I sought the share of S replaced by Se at which the density of states near the Fermi level of ZnS (rock salt) reaches 0.351 states/eV per atom within 0.004 states/eV per atom, using PBEsol calculations in GPAW. All calculations start from structures that I relaxed previously with r2SCAN. Calculations can be carried out only at the following settings: 0, 16.7, 50, 83.3 and 100 %.

I started the search at 0 %, which gave 0.278 states/eV per atom.

My first run, at an end of the range of settings, fell short of the target. With every remaining setting on one side of it, I continued with 50 % and obtained 0.314 states/eV per atom.

The last step moved in the right direction but not far enough, so I went on to 100 %, which gave 0.367 states/eV per atom.

The last two runs, joined by a straight line, point to about 85 %. At 83.3 %, the closest available setting, I obtained 0.350 states/eV per atom.

With 0.350 states/eV per atom at 83.3 %, the target of 0.351 states/eV per atom is met after four runs in total.